The task is to find the biaxial strain in the (001) plane that puts the maximum zone-centre phonon frequency without LO shift of AlN (zinc blende) at 675.42 cm⁻¹, with a tolerance of 2.00 cm⁻¹. We calculate with r2SCAN, using the unnamed plane-wave code. The available settings are -1.6, -0.8, 0, +0.8 and +1.6 %. There are no runs at any other setting.

The first calculation, at 0 %, yields 662.95 cm⁻¹. Too low, and one run alone gives no direction. At −0.8 % the result is 675.92 cm⁻¹. That is within the tolerance, so the search stops here. Exactly 675.42 cm⁻¹ lies at about −0.769 %, interpolated between runs.